Among 10 crystals that contain iron, one with a density of states near the Fermi level of 0.45 states/eV per atom ± 0.02 states/eV per atom is to be found. PBEsol calculations in VASP 6.6.1 are made for one candidate at a time. From earlier calculations, the following values of mean nearest-neighbour distance are available for the candidates:

<table>
<tr><th>candidate</th><th>structure</th><th>mean nearest-neighbour distance (Å)</th></tr>
<tr><td>CsSrFe4As4</td><td>C2/m</td><td>2.494</td></tr>
<tr><td>Fe4CoNi</td><td>Pm</td><td>2.408</td></tr>
<tr><td>Fe3GeN</td><td>Cmcm</td><td>1.986</td></tr>
<tr><td>Fe6NiPd</td><td>P4/mmm</td><td>2.462</td></tr>
<tr><td>BiFeO3</td><td>cubic perovskite</td><td>2.057</td></tr>
<tr><td>MnFe2</td><td>P-3m1</td><td>2.382</td></tr>
<tr><td>FeCoPd</td><td>Pmm2</td><td>2.476</td></tr>
<tr><td>Fe2BiAsO6</td><td>R3</td><td>1.916</td></tr>
<tr><td>AlFeBi2O6</td><td>Fm-3m</td><td>2.034</td></tr>
<tr><td>Ca2FeCoO6</td><td>Fm-3m</td><td>2.006</td></tr>
</table>

For crystals that contain iron, earlier results indicate that the density of states near the Fermi level is mostly higher when the mean nearest-neighbour distance is larger. This trend was applied when selecting candidates. MnFe2 is calculated first, and its density of states near the Fermi level comes out as 1.28 states/eV per atom. The value lies above the target, and a candidate with a smaller mean nearest-neighbour distance is taken: Fe2BiAsO6 (1.916 Å), which gives 0.40 states/eV per atom. Fitting a straight line to the last two results gives a mean nearest-neighbour distance of about 1.942 Å. So Fe3GeN is next, at 1.986 Å. Its result is 0.83 states/eV per atom. Search outcome: no match. According to the guiding rule and the values computed so far, the wanted crystal should have a mean nearest-neighbour distance in the range 1.916 Å to 1.986 Å. No candidate left untested falls within this range. The closest value, 0.40 states/eV per atom, was given by Fe2BiAsO6.